### Films with (110) faces screened by ionisation energy

One candidate at a time, AM05 calculations in SIESTA give the ionisation energy of 8 films with (110) faces until one reaches 5.752 eV, within 0.060 eV. Structures come from an earlier relaxation with PBE.

Known from earlier calculations, the band gap values of the candidates are as follows.

```
candidate     crystal structure             film  band gap (eV)
Ge(110)                 diamond  4.1 Å, H-capped          1.880
SiO2(110)                   I-4           18.8 Å          3.950
ZnSe(110)           zinc blende           10.1 Å          1.945
GePb(110)           zinc blende            4.6 Å          0.406
MgO(110)            zinc blende            9.8 Å          2.883
InCuSe2(110)              I-42d            6.2 Å          0.864
GeSn(110)           zinc blende  6.6 Å, H-capped          1.006
GaAgSe2(110)              I-42d            4.3 Å          2.289
```

For films with (110) faces, a larger band gap has mostly come with a higher ionisation energy in earlier results, and the choice uses this. Starting with SiO2(110) gives 8.140 eV. Above target, so Ge(110) is chosen for its smaller band gap of 1.880 eV. It yields 4.835 eV. The last two points suggest, on a straight line, a band gap of about 2.454 eV. With 2.289 eV, GaAgSe2(110) is the closest remaining choice, giving 5.956 eV. Joining the last two results by a straight line points to a band gap of roughly 2.215 eV. ZnSe(110) lies nearest with 1.945 eV and yields 5.773 eV. This is the crystal that was looked for.